At what share of Sr replaced by Ba does the lattice parameter c of Sr4CaO5 (I4/m) come to 5.21 Å, within 0.02 Å? The runs below, done with HSEsol+SOC in the unnamed plane-wave code, answer this. I should say that runs are possible at 0, 25, 50, 75 and 100 % and at nothing in between.

The first setting tried was 100 %, and it gave 5.36 Å.
The first run was at one end of the available settings, and its result came out too high. That leaves only the settings on one side, so the next run used 50 %, which gives 5.22 Å.
That meets the target within the tolerance, so there was no need to go further. In all, the search used two runs.